We want the biaxial strain in its plane at which ZrCl (single layer) has a film height of 5.75 Å, give or take 0.01 Å, and find it with PET-OMAD-S in UPET. We can run calculations at -0.8, 0, +0.8 and +1.6 % and at no other settings.

The search begins with a run at 0 %, giving 5.81 Å. Too high, then, and with one run there is no telling which direction helps. A run at +0.8 % follows and yields 5.78 Å. Drawing a straight line through the last two results puts the target at roughly +1.60 %. We therefore run at +1.6 %, the closest setting available, and get 5.75 Å. This meets the target of 5.75 Å within the tolerance, so no further runs are needed.

The table below lists every run described above, in the order they were carried out.

| strain (%) | height (Å) |
|---|---|
| 0 | 5.81 |
| 0.8 | 5.78 |
| 1.6 | 5.75 |